This search covers 11 crystals that contain magnesium and looks for a formation energy of −2.41 eV/atom within 0.10 eV/atom, using AM05 as implemented in SIESTA for one candidate after another. From earlier calculations we already know the volume per atom of every candidate. Here they are:

| candidate | structure | volume per atom (Å³) |
|---|---|---|
| MgTi2O5 | Pmmn | 12.082 |
| Mg4SbNCl2 | I-4m2 | 19.877 |
| Mg3CdSe2S2 | Cmm2 | 25.364 |
| SrMgHfTiO6 | F-43m | 12.507 |
| MgBeO2 | P3m1 | 9.663 |
| Mg4Te2SeS | Pm | 29.358 |
| MgZnSiO4 | Imma | 9.623 |
| MgCd4HgS6 | Cm | 24.964 |
| La6MgInC2 | P4/mmm | 28.403 |
| MgZn2O3 | C222 | 11.967 |
| YMg | CsCl type | 26.797 |

Earlier results for crystals that contain magnesium show that those with a larger volume per atom mostly have a higher formation energy. We use this to guide the choice among the candidates.

Our first calculation is for YMg: −0.10 eV/atom.

Too high. The next candidate is MgZnSiO4, with a smaller volume per atom of 9.623 Å³, and it gives −2.44 eV/atom.

That is within the tolerance, so this is the crystal we were looking for.